We seek, among 9 crystals that contain indium, a crystal whose band gap is 1.700 eV, to within 0.070 eV. Candidates are calculated one after another with HSE06+D3(BJ) in VASP. The crystal structures had been relaxed beforehand with a different method, PBE. The table below lists the mean atomic masses of the candidates, which are already known.

| candidate | structure | mean atomic mass (u) |
|---|---|---|
| GaIn2As2P | I-4m2 | 80 |
| GaIn2AsP2 | P3m1 | 73 |
| Ga2InP3 | P6_3mc | 58 |
| AlIn5P6 | P3m1 | 66 |
| AlGa2InO6 | R3 | 38 |
| In2O | Pn-3m | 82 |
| AlIn3As4 | Pmm2 | 84 |
| In6As3P2N | P31m | 82 |
| AlInAs2 | P-4m2 | 73 |

Among crystals that contain indium, a higher mean atomic mass has in earlier results mostly gone together with a smaller band gap. The search draws on this tendency.

The first candidate is AlGa2InO6. Its band gap comes out as 4.148 eV. The value lies above the target. A higher mean atomic mass is called for, and AlIn5P6, at 66 u, gives 1.523 eV. The result falls short of the target. We therefore turn to Ga2InP3, whose mean atomic mass of 58 u is lower. Its value is 1.683 eV. With this result the target is met within the tolerance. This crystal is the answer, and the search took three runs.